### Selection from crystals that contain zinc for a given band gap

Which of 10 crystals that contain zinc has a band gap of 2.89 eV, within 0.07 eV? Band gap is calculated one candidate at a time with HSE06 in the unnamed plane-wave code. The input structures are r2SCAN relaxed structures. The candidates, with mean atomic mass as already known:

```
candidate           mean atomic mass (u)
ZnTe (P6_422)                      96.49
ZnCu2SiSe4 (I-4)                   67.06
Zn4TeSe2S (Amm2)                   72.39
Mg3Zn3Se2S4 (P3m1)                 46.27
ZnCdSe2 (Pmn2_1)                   83.93
CdZnS2 (Pmn2_1)                    60.48
ZnGa2GeN4 (I-42m)                  41.69
ZnCd5Se6 (P3m1)                    91.77
ZnGeAs2 (I-42d)                    71.96
ZnSnPb2Te4 (P2/m)                 138.61
```

The choice is guided by earlier results for crystals that contain zinc: where the mean atomic mass is higher, the band gap is mostly smaller.

Run 1 is ZnCu2SiSe4, with band gap at 1.93 eV. The result is too low, so Mg3Zn3Se2S4 follows, its mean atomic mass lower at 46.27 u. Result 2.87 eV. That meets the target. The search ends with this crystal after two runs.